The task is to find, among 14 crystals that contain hafnium, the one with a Young's modulus of 310.3 GPa within 10.0 GPa. Calculations with SevenNet-l3i5 in SevenNet 0.13.0 treat the candidates one by one.

For each candidate, the volume per atom is already known from earlier calculations:

```
candidate,structure,volume per atom (Å³)
HfTiTa2O8,Cmmm,11.949
HfTi4V2N7,R3m,9.640
Hf3V3Al6C10,P-3m1,10.966
Ba2HfPbO6,I4/m,15.592
HfFe2W,P4/mmm,14.616
Sr3HfNb2O9,P-3m1,13.856
ScHfTiCuO6,R3,11.764
ZrHf3O8,P2_1,11.834
HfRuSn2O6,C2/m,13.061
Hf2GeN4,P2_1/m,14.921
SrCaHf2O6,Imm2,13.503
HfNiSi2,Pmn2_1,14.393
Zr2HfCN2,I4mm,12.379
ZrHfC2,P4/mmm,12.875
```

Among crystals that contain hafnium, a larger volume per atom mostly goes with a lower Young's modulus, according to earlier results. The search uses this to choose candidates. The search starts with HfTiTa2O8, whose Young's modulus comes out at 212.1 GPa. Since the value lies below the target, the search picks Hf3V3Al6C10, whose volume per atom of 10.966 Å³ is smaller. It gives 304.3 GPa. The search ends here, after two runs, with this crystal as the answer.